Which biaxial strain in the (0001) plane gives Au5Sn (R32) the right in-plane stress

The question here is at which biaxial strain in the (0001) plane the in-plane stress of Au5Sn (R32) reaches -2.861 GPa, within 0.400 GPa. We'll answer it with r2SCAN calculations in the unnamed plane-wave code. Keep in mind that the choices are -3, -1.5, +1.5 and +3 %. We can't do a run at any other setting.

The first run, at +1.5 %, gives 1.925 GPa.

So far the result is too high. The physics helps here: more stretching needs more tensile stress. Following that, we pick -1.5 %, which comes out at -2.800 GPa.

That lands inside the tolerance around the target of -2.861 GPa, so we stop.